Which pressure gives AlBPN (P3m1) a minimum direct gap of 1.34 eV? The tolerance is 0.01 eV. Runs with PBEsol in Quantum ESPRESSO 7.5 settle this. The permitted settings are 0, 2, 4 and 8 GPa. Runs at other settings are not possible.

At 0 GPa the result is 1.25 eV. The opening run used the extreme setting at one end. Its value lay below the target. The remaining candidates all lie on one side of it. Of these, 4 GPa comes next. It yields 1.34 eV. The tolerance is met. The search is complete after two runs.